To find a crystal among 13 crystals of space group P-4m2 that contain phosphorus whose shear modulus equals 27.20 GPa within 1.00 GPa, we calculated the shear modulus candidate by candidate using SevenNet-l3i5 in SevenNet. For each candidate, the formation energy obtained in earlier calculations is given in the table below.

| candidate | formation energy (eV/atom) |
|---|---|
| TiAlP2 | -0.6024 |
| In4Sb3P | -0.1297 |
| AlGa3As2P2 | -0.4400 |
| GaAlP2 | -0.5352 |
| In2AsP | -0.2384 |
| AlInSbP | -0.2306 |
| In3AuP2Te2 | -0.2278 |
| In3AgP2Te2 | -0.2491 |
| Zn3Sn2PbP6 | -0.1404 |
| Al2SbP | -0.3410 |
| CdSnP2 | -0.0956 |
| Nb4Ni3P8 | -0.7805 |
| Ga2SbP | -0.2272 |

For crystals of space group P-4m2 that contain phosphorus, a higher formation energy has mostly been found alongside a lower shear modulus in earlier results, which informed the order in which candidates were examined.

1. For the first candidate, Al2SbP, we obtain a shear modulus of 29.63 GPa.
2. This is above the target, so we turned to a crystal with a higher formation energy, namely In2AsP (-0.2384 eV/atom), which gives 26.60 GPa.

With agreement within the tolerance, this crystal is the one sought, found after two runs.